For Be2Ge2Pb (P4/nmm), the strain along [100] under uniaxial stress is sought at which the volume per atom equals 16.68 Å³ within a tolerance of 0.01 Å³. The calculations are done with PET-OMAD-S in UPET. Runs are possible at 0, +1.5, +3 and +4.5 %, and at no intermediate or other setting.

The first run, at +1.5 %, gives 16.76 Å³.

With the value too high, the choice of the next setting follows from physics: stretching a crystal usually gives it more volume. The run at 0 % gives 16.68 Å³.

The target is thus met within the tolerance, and the search concludes after two runs.